Search over biaxial strain in the (001) plane for a chosen volume per atom of KNbO3 (cubic perovskite)

The aim was to find the biaxial strain in the (001) plane at which the volume per atom of KNbO3 (cubic perovskite) reached 12.253 Å³, within 0.040 Å³. Calculations with PBEsol in VASP were used. Runs were possible only at -2, -1, 0, +1 and +2 %.

Run 1 was made at +1 % and gave 12.878 Å³. The last value came out too high. As stretching a crystal usually gives it more volume, the appropriate side was clear, and 0 % produced 12.667 Å³. A straight line through the two latest runs gave about -2.0 % for the target, so the next run was at -2 %, the closest available. It gave 12.262 Å³. That met the target of 12.253 Å³ within the tolerance, which closed the search.